For YScN2 (P4/mmm), the thickness of a film with (110) faces is to be found at which the electron affinity equals 3.02 eV to within 0.01 eV. The question is answered by calculations with PBE, using VASP. No settings other than 7.1, 9.5, 11.8 and 14.2 Å were considered in the calculations.

The search is started at 7.1 Å, where 2.98 eV is obtained. The extreme setting used first gave too low a value. Consequently, only the settings on one side were left to be tried, and the run with 9.5 Å followed, yielding 3.01 eV. This value lies within the tolerance, so the search was concluded after two runs.